The aim was a mean nearest-neighbour distance of 2.445 Å for Ge (Ia-3), to within 0.001 Å, by adjusting the pressure. The calculations used PBEsol in GPAW. Please keep in mind that only 0, 1, 2, 3 and 4 GPa can be computed. Intermediate settings are not accessible.

At 2 GPa, the calculation gives 2.448 Å. Because pressure usually brings the atoms closer together, and the current value is too high, the appropriate next step is 4 GPa. The run there gives 2.442 Å. Linearly, the target would be reached at about 3.0 GPa. The nearest setting available is 3 GPa, and it yields 2.445 Å. This lies within the tolerance, so the search ends here.